# ZnS (wurtzite): finding the share of Zn replaced by Mg that gives the wanted lattice parameter c

At which share of Zn replaced by Mg does the lattice parameter c of ZnS (wurtzite) reach 6.34 Å, within 0.01 Å? I answered this with PBE calculations in VASP. I have 0, 12.5, 50, 87.5 and 100 % to choose from when setting up runs, and nothing in between.

I began with 0 % and got 6.31 Å. The next run uses 12.5 % and gives 6.34 Å. I chose it because the first run, made at the extreme setting, gave a result that was too low, so only settings on one side were left. That is close enough to 6.34 Å, so I ended the search here.